## A target minimum direct gap among crystals of four elements

Among 11 crystals of four elements, we look for one with a minimum direct gap of 1.629 eV, to within 0.100 eV. Candidates are calculated one after another with LDA in CP2K 2026.2. Previous calculations provide the mean nearest-neighbour distance of all candidates. They are collected in the following table.

```
candidate   structure  mean nearest-neighbour distance (Å)
CaZn6CdS8       P-42m                                 2.35
Al2In2BN5         R3m                                 1.82
AlIn2Sb2P       I-4m2                                 2.60
AlGaIn2Sb4      P-4m2                                 2.68
LaYSc2O6           Cm                                 2.08
Ge2As2Te4S        R3m                                 2.75
Al2GaAs2P        Imm2                                 2.38
Zn2Cd2SeS3       P3m1                                 2.39
Al2GaInP4       I-42m                                 2.37
Zn3Cd3SeS5         Cm                                 2.36
Al4GaInN6          Cm                                 1.90
```

The choice is guided by earlier results for crystals of four elements: in these, a larger mean nearest-neighbour distance mostly comes with a smaller minimum direct gap. For Ge2As2Te4S, the first candidate, the calculated minimum direct gap is 0.465 eV. Since the value is below the target, we move to a smaller mean nearest-neighbour distance and take Al2GaAs2P, whose mean nearest-neighbour distance is 2.38 Å. The result is 1.711 eV. The tolerance is met, and the search ends with this crystal.